Searching over the biaxial strain in the (0001) plane to reach a target volume per atom for Si6GeSn2C7 (P3m1)

We searched for the biaxial strain in the (0001) plane at which Si6GeSn2C7 (P3m1) had a volume per atom of 13.060 Å³, allowing a deviation of 0.020 Å³. All runs used LDA in VASP. We restricted ourselves to 0, +0.8, +1.6 and +2.4 %, because no calculations could be carried out at any other setting.

Our first run was at 0 %. It gave 12.596 Å³. We were too low at this stage. Since stretching a crystal usually gives it more volume, we moved to +1.6 %, on the side that should correct this. That run gave 12.914 Å³.

A straight line through the last two runs reached the target at about +2.33 %. The nearest setting available was +2.4 %, which gave 13.073 Å³. This was within the tolerance, so the search stopped here.